Adjusting biaxial strain in the (100) plane to reach a target density in Cu2AgSn (Amm2)

For Cu2AgSn (Amm2), the biaxial strain in the (100) plane is varied until the density comes to 9.39 g/cm³ within 0.01 g/cm³, with each run calculated by PBEsol in VASP 6.6.1. For now, the runs are limited to the settings -1.5, -0.75, 0, +0.75 and +1.5 %.

The search begins at 0 %, which gives 9.52 g/cm³. At present the value is too high. Physics tells us that stretching a crystal usually lowers its density, so +0.75 % comes next. Its result is 9.46 g/cm³. Using a straight line through the two latest results gives about +1.63 %, and the run at +1.5 %, the nearest setting, gives 9.39 g/cm³. Here the result falls within the tolerance around the target 9.39 g/cm³, and the search ends.